We want a crystal with an elastic constant C33 of 480.8 GPa, within 6.0 GPa, from a list of 9 crystals of space group R3m that contain carbon. Method: MACE-MPA-0, program: MACE, one candidate per run. Below is the formation energy per candidate, as found in earlier calculations.

| candidate | formation energy (eV/atom) |
|---|---|
| NbGaC2 | 0.3690 |
| HfSi4C5 | -0.1141 |
| TaSiC2 | 0.0480 |
| TaNb3B3C | -0.5914 |
| TiTaC | -0.6173 |
| HfTaAl4C5 | -0.3710 |
| VGaC2 | 0.2862 |
| TiSiC2 | -0.0661 |
| TaGaC2 | 0.2822 |

For crystals of space group R3m that contain carbon, past results show formation energy and elastic constant C33 mostly moving in opposite directions: a higher formation energy, a lower elastic constant C33. That steers the search. The first run is TaSiC2, giving 226.6 GPa. Below target. Next is TaNb3B3C, with a lower formation energy (-0.5914 eV/atom). Result: 484.0 GPa. So this crystal is the one the search was after. Done after two runs.